# Matching a required band gap among crystals of four elements

Calculations with CAM-B3LYP in VASP, made for one candidate at a time, are to find which of 8 crystals of four elements has a band gap of 6.662 eV, within 0.100 eV. Before these calculations, the structures were relaxed with r2SCAN. The search can draw on the mean atomic mass of each candidate, already known and given in the table below.

```
candidate           mean atomic mass (u)
AlGaIn2O6 (P-6m2)                     42
YGaIn2O6 (P-6m2)                      48
ZnCd3Te2Se2 (P3m1)                   102
Cd3HgTe2Se2 (P3m1)                   119
Al5Ga3Sb4As4 (Cm)                     71
GaAg2BiS4 (I-42m)                     78
Al3SbAsP (Cm)                         51
AlGaAg2S4 (I-42m)                     55
```

The choice of candidates rests on earlier results for crystals of four elements: in these, a higher mean atomic mass usually comes with a smaller band gap.

For YGaIn2O6, the first candidate, the calculated band gap is 6.132 eV. This is too low, so a crystal with a lower mean atomic mass comes next: AlGaIn2O6, with a mean atomic mass of 42 u. It gives 6.723 eV. It is thus the crystal that was looked for.